Among 9 crystals of space group I-42d, I'm looking for one whose density comes to 4.57 g/cm³, within 0.10 g/cm³. Method: PET-OMat-S in UPET 0.3.1, one candidate per run.

Each candidate's mean atomic mass is already available. The list:

| candidate | mean atomic mass (u) |
|---|---|
| MgSnP2 | 51.2 |
| MgSiP2 | 28.6 |
| MgGeP2 | 39.7 |
| GaCuS2 | 49.3 |
| GaCuSe2 | 72.8 |
| MgPbP2 | 73.4 |
| MgSiSb2 | 74.0 |
| AgGaS2 | 60.4 |
| MgHgTe2 | 120.0 |

Past results on crystals of space group I-42d point one way. A higher mean atomic mass usually comes with a higher density, and that helps decide what to try.

Candidate 1 is GaCuS2, with a density of 4.29 g/cm³. The result is below the target, so the next candidate should have a higher mean atomic mass. AgGaS2 has 60.4 u and comes out at 4.54 g/cm³. So this crystal is the one, and no further candidates need checking.